Searching crystals that contain chlorine for a target formation energy

For 9 crystals that contain chlorine, the question is which one has a formation energy of -1.092 eV/atom, give or take 0.040 eV/atom. The formation energy of each candidate is calculated in turn with HSE06 in the unnamed code. Earlier calculations give the mean nearest-neighbour distance for every candidate, as listed here.

```json
[
  {"candidate": "PdSnCl6", "structure": "R-3", "mean nearest-neighbour distance (Å)": 2.4601},
  {"candidate": "Cs4Sn4BrCl11", "structure": "Pm", "mean nearest-neighbour distance (Å)": 2.8605},
  {"candidate": "Cs4Sn4Br5Cl7", "structure": "Pm", "mean nearest-neighbour distance (Å)": 2.9166},
  {"candidate": "KNaMnCl6", "structure": "P312", "mean nearest-neighbour distance (Å)": 2.4402},
  {"candidate": "CoPtCl6", "structure": "R-3", "mean nearest-neighbour distance (Å)": 2.3485},
  {"candidate": "KLiMnCl6", "structure": "P312", "mean nearest-neighbour distance (Å)": 2.4087},
  {"candidate": "Cs4TlCl5", "structure": "I4", "mean nearest-neighbour distance (Å)": 3.3211},
  {"candidate": "Ba2Fe2Se2Cl2O", "structure": "I4/mmm", "mean nearest-neighbour distance (Å)": 2.6899},
  {"candidate": "CsSnCl3", "structure": "Pnma", "mean nearest-neighbour distance (Å)": 2.8553}
]
```

The choice of candidates follows a pattern seen in earlier results for crystals that contain chlorine: a larger mean nearest-neighbour distance mostly comes with a lower formation energy.

The search begins with Cs4TlCl5, which gives -1.888 eV/atom.

The result falls short of the target. Moving to a smaller mean nearest-neighbour distance, the next candidate is Ba2Fe2Se2Cl2O (2.6899 Å), which gives -1.802 eV/atom.

Too low. The search turns to KLiMnCl6, whose mean nearest-neighbour distance of 2.4087 Å is smaller, and finds -1.414 eV/atom.

With the result too low, CoPtCl6 follows, having a smaller mean nearest-neighbour distance of 2.3485 Å. It gives -0.727 eV/atom.

Search result: no match. Based on the results so far and the rule that guided the search, the wanted crystal should have a mean nearest-neighbour distance between 2.3485 Å and 2.4087 Å, but none of the untried candidates falls in that range. The closest value came from KLiMnCl6, at -1.414 eV/atom.